A search was made for the strain along [111] under uniaxial stress at which the volume per atom of ZnSe (zinc blende) equals 22.77 Å³ to within 0.02 Å³, using Stillinger-Weber as implemented in LAMMPS 22 Jul 2025. Only the settings -2, -1, 0, +1 and +2 % can be examined, as the runs are restricted to these values.

Starting at -1 %, the calculation gives 22.68 Å³. Because stretching a crystal usually gives it more volume, a result that is too low points to the side of the range where 0 % lies, and the run at that setting gave 22.77 Å³. This lies within the tolerance, and the search ended there.